Target: a mean nearest-neighbour distance of 2.008 Å within 0.001 Å for TiMoN2 (P-6). Variable: biaxial strain in the (0001) plane. Calculations: PBEsol, VASP. Restriction: the setting is limited to -0.8, 0, +0.8 and +1.6 %.

First run, at 0 %: 1.998 Å. The value is too low. Given that stretching a crystal usually moves its atoms apart, the appropriate next setting is +0.8 %. The run with +0.8 % gives 2.008 Å. 2.008 Å at +0.8 % is within the tolerance. Search finished after two runs.